At which biaxial strain in the (100) plane does the density of W4SeS7 (Cm) come to 8.56 g/cm³, within 0.02 g/cm³? This was determined from GFN1-xTB calculations in tblite 0.8.0. Within this study, runs can be made at -2.4, -1.6, -0.8 and 0 % and at no other setting.

A first calculation at 0 % results in 8.33 g/cm³. At this stage the result was too low. It is known that stretching a crystal usually lowers its density, so -1.6 % was chosen next, giving 8.55 g/cm³. The result agrees with the target of 8.56 g/cm³ within the tolerance, so the search stopped here.